Calculations with VASP at the optB86b-vdW level were used to find the pressure for which the minimum direct gap of Zr2HfTiO8 (Pmm2) lies within 0.01 eV of 1.82 eV. The structures used here had previously been relaxed with PBEsol. I could run the calculations only at the following settings: 0, 3, 6 and 12 GPa.

My first calculation was made at 0 GPa and gave 1.79 eV. At the extreme setting used first, the result came out too low. This left settings on one side only, and the following run, at 6 GPa, gave 1.85 eV. From a straight line through the previous two runs, I estimated about 3.0 GPa. The nearest setting available was 3 GPa, where the value came out as 1.82 eV. With this value inside the tolerance, I ended the search, having made three runs.